Locating the biaxial strain in the (0001) plane at which TaW3Mo2N6 (P3m1) reached the desired volume per atom

In this section, the biaxial strain in the (0001) plane was sought at which the volume per atom of TaW3Mo2N6 (P3m1) reached 10.60 Å³ to within 0.02 Å³. The runs were made with PET-OMat-S in UPET 0.3.1. Only the settings -1.6, -0.8, 0, +0.8 and +1.6 % were open to calculation.

At 0 %, the first calculation yielded 10.41 Å³.

Because stretching a crystal usually gives it more volume, and the value up to this point was too low, +1.6 % was taken as the next setting. It yielded 10.60 Å³. This lay within the tolerance of the target, and the search ended there after two runs.